Tuning the volume per atom of HfSiO4 (F-43m) by biaxial strain in the (001) plane

At which biaxial strain in the (001) plane does the volume per atom of HfSiO4 (F-43m) reach 23.58 Å³, within 0.02 Å³? We answered this with calculations using SevenNet-l3i5 in SevenNet 0.13.0. The available runs are restricted to -1, 0, +1 and +2 %, and intermediate settings were not computed.

Starting at 0 %, we obtain 23.38 Å³. So far the result is too low. Because stretching a crystal usually gives it more volume, the search continued with +1 % and obtained 23.49 Å³. The last two runs, joined by a straight line, suggest roughly +1.8 %, and the nearest setting we could use, +2 %, yields 23.57 Å³. That is close enough to the target, 23.58 Å³, and the search stops here after three runs.